Using HSE06 in VASP, the ionisation energy is calculated for one candidate after another, in order to find which of 12 films that contain barium reaches 6.83 eV within 0.20 eV.

For each candidate, the band gap has already been calculated. The values are as follows.

```
candidate        crystal structure    film  band gap (eV)
BaNiF6(11-20)                 R-3m   3.7 Å            4.1
BaMgF4(010)                 Cmc2_1  21.9 Å            8.6
Ba2CuP2O8(001)                C2/m  19.8 Å            3.6
BaMg2As2(11-20)              P-3m1  13.4 Å            1.9
Ba2MgAs2(100)               Cmc2_1   9.1 Å            1.0
Ba2Sn3O8(110)                 C2/m  17.1 Å            3.6
BaMoO4(001)                 I4_1/a  12.6 Å            5.6
Ba2SrS3(100)                  Immm  11.0 Å            2.7
Ba2Cu2O3(100)                 C2/m  12.9 Å            3.2
Ba2ZnAsN(010)               P2_1/m   8.3 Å            1.3
Ba2HfSe4(100)               I4/mmm  12.8 Å            1.4
Ba4P2O(110)                   Cmce  16.2 Å            1.5
```

Since earlier results for films that contain barium show that a larger band gap mostly accompanies a higher ionisation energy, this relation serves as a guide in choosing among the candidates.

The first crystal calculated is Ba2Cu2O3(100), with a result of 4.41 eV. As the value falls short of the target, the next candidate should have a larger band gap. This is BaMoO4(001), at 5.6 eV, which gives 8.00 eV. The last two results, joined by a straight line, point to a band gap of about 4.8 eV. The nearest candidate left is BaNiF6(11-20) (4.1 eV), which gives 10.25 eV. The value for BaNiF6(11-20) departs from the target, contrary to expectation from the band gap. Other factors evidently play a part. The search proceeds. To lower the result, the search moves to a smaller band gap: Ba2CuP2O8(001), with 3.6 eV, gives 6.71 eV. As this agrees with the target value of 6.83 eV within the tolerance, this crystal is the one sought.